Among 13 crystals that contain molybdenum, we look for one with a formation energy of -0.3215 eV/atom, to within 0.0300 eV/atom. Candidates are calculated one after another with PET-MAD-S 1.6 in UPET 0.3.1. Earlier calculations give the volume per atom for each candidate, as listed below.

```
candidate           volume per atom (Å³)
Mo4C3 (Cmmm)                      11.090
MoN (rock salt)                   10.148
Ta3MoC4 (Pmmm)                    10.903
NbV2Mo2C5 (I4/mmm)                10.082
Ti2TaMo3 (P4/mmm)                 16.240
W7Mo (Pm-3)                       16.145
TaMoCN (R3m)                      10.778
ZrWMoN3 (Cmc2_1)                  10.821
Ta2WMo2 (C2/m)                    16.586
Ti2Mo (P-3m1)                     16.391
AlMo3 (Pm-3n)                     15.232
HfMoCN (R3m)                      11.079
Al2Mo3 (P4/mbm)                   15.192
```

In earlier results for crystals that contain molybdenum, the volume per atom and the formation energy mostly rise together: a larger volume per atom, a higher formation energy. This trend guides the search among the candidates.

The first candidate is Mo4C3. Its formation energy comes out at -0.0444 eV/atom. Since the value exceeds the target, we move to a smaller volume per atom and take NbV2Mo2C5, whose volume per atom is 10.082 Å³. The result is -0.3053 eV/atom. The result is within the tolerance, so this is the crystal that was looked for.